The volume per atom of Ta2O5 (Pmmn) should reach 13.84 Å³, within 0.02 Å³. The pressure needed for this is found from PBEsol calculations in the unnamed code. Calculations are available only at the following settings: -2, -1, 0, 0.3, 0.7, 3, 5, 7.5 and 10 GPa.

A first run is made at 0 GPa. It gives 13.78 Å³. It is known that pressure lowers the volume per atom. As the value is too low, the search moves to -2 GPa and obtains 13.91 Å³. A linear estimate from the last two runs points to about -0.92 GPa. The closest setting available is -1 GPa, which gives 13.85 Å³. With this value inside the tolerance, the search is complete after three runs.